# Biaxial strain in the (10-10) plane needed to reach a target strain normal to the plane in CrInO3 (R3c)

Using PBE in Quantum ESPRESSO, we determine at which biaxial strain in the (10-10) plane the strain normal to the plane of CrInO3 (R3c) comes to -1.6 %, within 0.2 %. The runs were limited to -2, -1, +1 and +2 %, and any answer has to be chosen from among these settings.

We begin at -1 %, where the calculation gives 0.9 %.

Because a crystal that is stretched in a plane usually gets thinner across it, a result that is too high tells us which side to search on. The next run uses +2 % and gives -1.6 %. The value is within the tolerance, which completes the search after two runs.